For Si3Sn2C5 (Cm), we look for the strain along [010] under uniaxial stress giving a transverse strain of 0.6 %, accepting results within 0.1 %. The calculations use MACE-MPA-0 in MACE 0.3.16. Calculations can be carried out only at -2.4, -1.2, +1.2 and +2.4 %, so any answer is restricted to these settings.

Starting at +2.4 % gives a value of −0.5 %. At this point the result is too low. It is known that a crystal that is stretched in one direction usually shrinks across it, so the search moves to +1.2 %, obtaining −0.3 %. Still short of the target, although the direction was correct. A run further on, at −1.2 %, returns 0.3 %. Drawing a straight line through the two most recent points suggests about −2.4 %. The closest setting that can be used is −2.4 %, yielding 0.6 %. The result is close enough to 0.6 %, and the search stops here after four runs.

For reference, the runs are tabulated below in the sequence in which they were made.

| strain (%) | transverse strain (%) |
|---|---|
| 2.4 | −0.5 |
| 1.2 | −0.3 |
| −1.2 | 0.3 |
| −2.4 | 0.6 |